## Looking through crystals of space group P6_3/mmc for a target density

Which of 8 crystals of space group P6_3/mmc has a density of 2.85 g/cm³, within 0.10 g/cm³? We calculate the density with PBE+D3(BJ) in CP2K, one candidate at a time.

For every candidate, the mean atomic mass is already known. It is given in the following table.

```
candidate,mean atomic mass (u)
InTe,121.21
SrSnS3,60.50
SrSnTe3,117.83
SrSnSe3,88.65
SnC,65.36
SrSnO3,50.87
K3Sb,59.76
CaClF,31.51
```

Earlier results for crystals of space group P6_3/mmc show that those with a higher mean atomic mass mostly have a higher density. We use this to guide the choice of the next candidate.

The search starts with SnC, which gives 4.83 g/cm³. Too high. The next choice is CaClF, with a lower mean atomic mass of 31.51 u, and it yields 2.87 g/cm³. With a result this close to 2.85 g/cm³, this crystal is the answer, found after two runs.